### Biaxial strain in the (0001) plane as a control on the volume per atom of MoSeS (P-6m2)

The aim here is to find the biaxial strain in the (0001) plane at which MoSeS (P-6m2) attains a volume per atom of 18.77 Å³, to within 0.06 Å³. The volume per atom is computed with PBE+D3(BJ) in GPAW. It should be kept in mind that the calculations were restricted to 0, +1.2, +2.4 and +3.6 %.

The search opens with a run at 0 %, which gives 18.41 Å³. The current value is too low, and the physics offers a clear guide here: stretching a crystal usually gives it more volume. Following this, the search turns to +2.4 %, where the value is 19.14 Å³.

From a linear estimate based on the last two runs, the target should lie near +1.2 %. A run at the nearest available setting, +1.2 %, gives 18.77 Å³. The value falls within the tolerance, and the search stops here, having used three runs.